Here we search among crystals. There are 17 crystals of space group P-3m1 to choose from. We want a minimum direct gap of 0.85 eV (within 0.10 eV). Each calculation uses ABINIT with PBEsol and covers one candidate. The table below lists the mean nearest-neighbour distance for each candidate. These values come from earlier calculations.

```
candidate,mean nearest-neighbour distance (Å)
BaSr2Ti3O9,2.11
CaBe2P2,2.35
Sc2AlN3,2.16
Al2GaN3,2.04
La2SO2,2.52
AlGaCu2O4,1.87
ScGa2InO6,1.98
La2O3,2.43
Lu2GaInO6,2.13
SrZn2P2,2.55
SrZn2As2,2.64
ScGaCu2O4,1.88
Rb2LiRhBr6,2.71
BaAg2S2,2.71
CaMg2N2,2.21
Al2InN3,2.10
KLiNb2Se4,2.68
```

For crystals of space group P-3m1, past results show a trend. When the mean nearest-neighbour distance is larger, the minimum direct gap is mostly smaller. We let this guide the search.

We begin with SrZn2As2. Its calculated minimum direct gap is 0.33 eV. Since the value is too low, a crystal with a smaller mean nearest-neighbour distance is chosen next. This is La2SO2, with 2.52 Å, and it gives 3.15 eV. Above the target, so the next candidate should have a larger mean nearest-neighbour distance. SrZn2P2, at 2.55 Å, gives 0.90 eV. We have found the crystal we were looking for. The search is over.